We look for a band gap of 0.91 eV, within 0.03 eV, among 11 crystals that contain tellurium. Each candidate is calculated separately. The method is RPBE, the program PySCF. The structures used here come from an earlier relaxation with r2SCAN. Each candidate's mean atomic mass is known in advance. It is listed below.

```
candidate    structure  mean atomic mass (u)
In2CdTe4            P1                121.78
AlIn3Ag4Te8         C2                113.98
ZnCdTe2           P3m1                108.25
AlInAg2Te4         I-4                108.49
SnPb2Te2Se          Cm                144.55
AgInTe2          I-42d                119.47
Al3InAg4Te8         C2                103.00
In2CdTe4           I-4                121.78
In2CdTe4         I-42m                121.78
In2CdTe4          Ama2                121.78
AlAgTe2          I-42d                 97.51
```

Earlier results for crystals that contain tellurium show a pattern. Those with a higher mean atomic mass mostly have a smaller band gap. We use this to choose the next candidate.

The first candidate is AlAgTe2. Its band gap comes out as 1.27 eV.

The value is above the target. Next comes AlInAg2Te4, whose mean atomic mass is higher at 108.49 u. The result is 0.72 eV.

The straight line through the last two results reaches the target at a mean atomic mass of about 104.70 u, and Al3InAg4Te8 (103.00 u) is closest among those left. It gives 0.93 eV.

This is the crystal we want. It took three runs to find it.